Runs with MACE-MPA-0 in MACE are made on 10 sodium-doped crystals that contain oxygen, one candidate at a time, to find one with a change in volume per atom of 1.91 % to within 0.10 %. The distance to the site's neighbours of each candidate is known from earlier calculations:

| candidate | crystal structure | defect | mean distance to neighbours (Å) |
|---|---|---|---|
| CaSc2O4 | Cmcm | Na-doped, cell of 42 atoms | 2.49 |
| KLaHf2O6 | I-42m | Na-doped, cell of 40 atoms | 3.15 |
| LiNbO3 | R-3 | Na-doped, cell of 40 atoms | 2.34 |
| TiO2 | I4_1/amd | Na-doped, cell of 54 atoms | 2.30 |
| Si2N2O | Cmc2_1 | Na-doped, cell of 30 atoms | 2.34 |
| KLaTi2O6 | Pmm2 | Na-doped, cell of 40 atoms | 2.84 |
| Mg4SiGeO8 | Ima2 | Na-doped, cell of 28 atoms | 2.23 |
| BaSrTi2O6 | P4mm | Na-doped, cell of 40 atoms | 2.84 |
| Sr2TiNbO6 | I4/m | Na-doped, cell of 30 atoms | 2.85 |
| Ba2MgB6O12 | R-3 | Na-doped, cell of 42 atoms | 2.90 |

Previous results suggest that, for sodium-doped crystals that contain oxygen, the change in volume per atom is mostly smaller where the distance to the site's neighbours is larger. Candidates are picked with this in mind.

1. First up is Na-doped TiO2, which gives 2.02 %.
2. Too high. Moving to a larger distance to the site's neighbours, we try Na-doped LiNbO3 (2.34 Å), which gives 1.88 %.

This is the crystal we were looking for, so the search stops here.